On the biaxial strain in the (110) plane needed for a given volume per atom in SnPb4Se2S3 (I4/mmm)

For SnPb4Se2S3 (I4/mmm), the aim is a volume per atom of 29.466 Å³, within 0.100 Å³, and the biaxial strain in the (110) plane needed for it is sought through calculations with MACE-MPA-0 in MACE. Runs could be performed at 0, +1.2, +2.4 and +3.6 % and at no other settings.

The search begins at +3.6 %, which gives 29.855 Å³.

Here the value was too high, and stretching a crystal usually gives it more volume. The next setting chosen on that basis was +2.4 %, giving 29.243 Å³.

No setting met the target. The neighbouring settings +2.4 % and +3.6 % bracket the target of 29.466 Å³, but neither result falls within the tolerance. The closer of the two is +2.4 %, with 29.243 Å³, and a straight line between the two results reaches the target at about +2.8 %.